## Finding the pressure that gives SnSeS (P3m1) the band gap we want

This example shows how to search for the pressure that brings the band gap of SnSeS (P3m1) to 0.40 eV, within 0.01 eV. Each run is an LDA calculation in GPAW. You cannot pick any setting you like, though. A run can be carried out at 0, 0.5, 1 and 1.5 GPa only.

At 0.5 GPa, the first run comes out at 0.51 eV. Too high, then. One run alone does not show the direction, so we also run at 0 GPa, which gives 0.59 eV. If we draw a straight line through the last two results, it meets the target at roughly 1.19 GPa. We therefore run at 1 GPa, the closest available setting, and get 0.45 eV. A straight line through the last two runs reaches the target at about 1.36 GPa. The nearest setting available is 1.5 GPa, which gives 0.40 eV. That is close enough to the target of 0.40 eV, and we can stop.